**Setting the elastic constant C12 of Li2Se (antifluorite) by varying the pressure**

Sought: the pressure that brings the elastic constant C12 of Li2Se (antifluorite) to 40 GPa, within 1 GPa. Each run uses PBEsol in Quantum ESPRESSO 7.5. The choice is limited to 0, 1.5, 3 and 6 GPa, since calculations are possible at these settings and at no others.

A first run at 0 GPa yields 19 GPa. The first run used the setting at one end of the range, and its result was too low. Only settings on one side remain, so the next run used 1.5 GPa, which gave 24 GPa. Drawing a straight line through the last two results puts the target near 6.3 GPa. The run at 6 GPa, the nearest setting, gives 40 GPa. This is within the tolerance. The search is complete after three runs.

The following table gathers these runs in the order in which they were made.

```
pressure (GPa),C12 (GPa)
0,19
1.5,24
6,40
```